Finding the biaxial strain in the (0001) plane that gives InAs (wurtzite) a set in-plane stress

Target: an in-plane stress of -1.441 GPa for InAs (wurtzite), within 0.300 GPa. Calculations with GFN1-xTB in tblite search over biaxial strain in the (0001) plane. The search is limited to runs at -3, -1.5, +1.5 and +3 %.

Run one: +1.5 %, with 1.305 GPa. The value so far is too high. Since more stretching needs more tensile stress, the next run uses -3 %, which gives -2.601 GPa. On a straight line through the last two points, the target lies at about -1.7 %. A run at the nearest setting, -1.5 %, gives -1.298 GPa. That is close enough to -1.441 GPa, within tolerance, so no further run is made.